Among 15 crystals that contain platinum, we look for a density of 12.394 g/cm³. Anything within 0.200 g/cm³ will do. The density comes from WC calculations in SIESTA, done for one candidate after another. The mean atomic mass needs no new calculation. Here are the known values for all candidates.

```
candidate           mean atomic mass (u)
VPt (CsCl type)                      123
Zn2PdPt (Pmmm)                       108
Pd2Pt (Cmcm)                         136
Cu3PtAs2 (P-4m2)                      89
NiPdPt2Si2 (P-4m2)                   102
PtSi (Pnma)                          112
TiPtSi (Pnma)                         90
Pt7Si4 (P-6m2)                       134
NiPdPt2Ge4 (Pm)                      106
LiPt (WC type)                       101
CuPt (C2)                            129
Pt2SiGe (Pmc2_1)                     123
Ni2Pt2SiGe (P4mm)                    101
FePt (CsCl type)                     125
ZnIn3Pt2 (R3m)                       133
```

Among crystals that contain platinum, a higher mean atomic mass mostly goes with a higher density. This guides our choice. Candidate one is Pt7Si4, with a result of 14.436 g/cm³. Since the value exceeds the target, the next candidate should have a lower mean atomic mass. This is PtSi, at 112 u, which yields 12.253 g/cm³. So this is the crystal that matches the target of 12.394 g/cm³. The search ends.